Setting the minimum direct gap of ScAl2InN4 (I-4) by varying the strain along [001] under uniaxial stress

The minimum direct gap of ScAl2InN4 (I-4) depends on the strain along [001] under uniaxial stress. Runs with PBE in CP2K 2026.2 are used to find where it comes to 2.89 eV, within 0.01 eV. The crystal structures had been relaxed with PBEsol before these calculations. Runs can only be done at -2.4, -1.2, 0, +1.2 and +2.4 %. Nothing in between is available.

Starting at 0 %, the calculation returns 2.91 eV.

The first value lies above the target. Which way to move is not yet known, so a second run follows at +2.4 %, with 2.86 eV.

A straight line through the two latest runs crosses the target at about +1.0 %. The run at +1.2 %, nearest to this, gives 2.89 eV.

The target of 2.89 eV is met within the tolerance, and the search finishes after three runs.

Below, the runs discussed above are listed in the sequence in which they were performed.

| strain (%) | minimum direct gap (eV) |
|---|---|
| 0 | 2.91 |
| 2.4 | 2.86 |
| 1.2 | 2.89 |